Calculations with LDA in the unnamed plane-wave code are used to identify which of 10 films that contain aluminium has an electron affinity of 4.63 eV, within 0.03 eV. The candidates are treated one at a time.

Earlier calculations provide the band gap for each candidate, as given in the following table.

```
candidate          crystal structure    film  band gap (eV)
Al2GaInN4(100)                   I-4  11.3 Å          0.291
AlAs(10-10)                 wurtzite  10.4 Å          1.486
GaAlP2(11-20)                   P3m1   5.7 Å          1.076
Al4C3(11-20)                    R-3m   5.0 Å          0.235
Al2GaP3(11-20)                  P3m1   9.6 Å          0.878
AlN(110)                 zinc blende   9.2 Å          2.695
AlInP2(11-20)                    R3m   9.9 Å          0.936
AlGaBiAs(11-20)                  R3m   8.4 Å          0.644
Al2Ga2As3P(11-20)                R3m   5.9 Å          0.201
Al2InBSb4(11-20)                 R3m   8.4 Å          0.558
```

The choice is guided by earlier results for films that contain aluminium, in which those with a larger band gap mostly have a smaller electron affinity.

The first crystal calculated is AlN(110), with the result 3.21 eV. Since the value is too low, a candidate with a smaller band gap follows, namely AlInP2(11-20) with 0.936 eV. The calculation gives 4.65 eV. Having reached the target after two runs, the search ends with this crystal.